### Which of the crystals of four elements reaches the wanted minimum direct gap

Which of 11 crystals of four elements has a minimum direct gap of 5.348 eV, within 0.100 eV? The candidates were calculated one at a time with ωB97X in VASP 6.6.1 to answer this. The geometries were taken from an earlier relaxation with r2SCAN.

Known values of the mean atomic mass for all candidates are collected in the following table.

```
candidate	mean atomic mass (u)
Al2BAsP2 (P3m1)	33.6
LaLu2YO6 (P4/mmm)	67.4
CdCu2SiTe4 (Ama2)	97.2
Al3Ga2As3P2 (R3m)	50.7
LaYSc2O6 (P4/mmm)	41.4
TlAgHg2Te4 (I-42m)	153.0
Al2InAsP2 (P3m1)	50.9
ZnHgSeS (R3m)	94.3
ZnCdSeS (R3m)	72.2
Al3B2As3P2 (R3m)	38.9
MgCu2SiS4 (I-42m)	38.5
```

Since earlier results for crystals of four elements mostly pair a higher mean atomic mass with a smaller minimum direct gap, candidates were chosen with this in mind.

Starting with ZnHgSeS, the calculation yields 5.509 eV. Since the result lies above the target, the next candidate has a higher mean atomic mass. It is CdCu2SiTe4, at 97.2 u, and it gives 5.305 eV. That matches 5.348 eV within the tolerance, so this crystal is the one being looked for.